The task is to find the biaxial strain in the (001) plane at which the density of FeCl2 (C2/m) reaches 3.40 g/cm³, within 0.01 g/cm³. We answer it with rev-vdW-DF2 calculations in VASP. Here the available settings are -3, -1.5, 0, +1.5 and +3 %, and results exist for no others.

At −3 %, the first run gives a value of 3.55 g/cm³. The result up to now is too high. It is known that stretching a crystal usually lowers its density, so the setting should be changed in that sense, and we therefore try 0 %, obtaining 3.41 g/cm³. With 3.41 g/cm³ at 0 %, the target of 3.40 g/cm³ is met, and the search ends after two runs.